The aim is to find, among 12 crystals that contain hydrogen, a crystal whose minimum direct gap is within 0.10 eV of 5.32 eV. Each candidate is calculated in turn with PBE+D3(BJ) in Quantum ESPRESSO. From earlier calculations, the candidates have the following mean nearest-neighbour distances.

| candidate | mean nearest-neighbour distance (Å) |
|---|---|
| Mg4H2O5 (P-3m1) | 1.69 |
| LiP2HO6 (R32) | 1.65 |
| LiHF2 (R-3m) | 1.36 |
| AlHO2 (Pnma) | 1.37 |
| SnH4 (Pban) | 1.72 |
| K5PH2 (P4/mmm) | 2.75 |
| NaHS (Pbcm) | 1.83 |
| LiPH2O2 (C2/m) | 1.54 |
| HgH4C4N2Cl2 (C2/m) | 1.48 |
| NaHO (P2_1/m) | 1.43 |
| AlHO2 (Cmc2_1) | 1.46 |
| SrHBr (P4/nmm) | 2.72 |

Previous results for crystals that contain hydrogen link a larger mean nearest-neighbour distance mostly to a smaller minimum direct gap, and the choice is based on this.

The first candidate, SrHBr, gives 3.68 eV. Being too low, the result calls for a smaller mean nearest-neighbour distance. NaHS, with 1.83 Å, gives 3.19 eV. NaHS moved away from the target despite the rule of thumb, showing that the mean nearest-neighbour distance does not decide alone. The search continues. Being too low, the result calls for a smaller mean nearest-neighbour distance. LiHF2, with 1.36 Å, gives 8.40 eV. A linear estimate from the last two results places the target at a mean nearest-neighbour distance of about 1.64 Å. The closest remaining candidate is LiP2HO6, at 1.65 Å, which gives 3.26 eV. A straight line through the last two points gives a mean nearest-neighbour distance of about 1.53 Å. We take LiPH2O2, whose mean nearest-neighbour distance of 1.54 Å is nearest among those left, and obtain 5.26 eV. It is thus the crystal sought, identified after five runs.